The question is at which share of Ga replaced by Al the lattice parameter a of Ga2BP3 (Pm) comes to 6.358 Å to within 0.004 Å. It is answered by calculations with SevenNet-0+D3(BJ) in SevenNet. Only the settings 0, 25, 50, 75 and 100 % are available for the calculations.

The first run is made at 75 % and gives 6.399 Å.

The value exceeds the target, and one run does not show which way to go, so 25 % is tried next. It gives 6.360 Å.

With this result inside the tolerance, the search is concluded.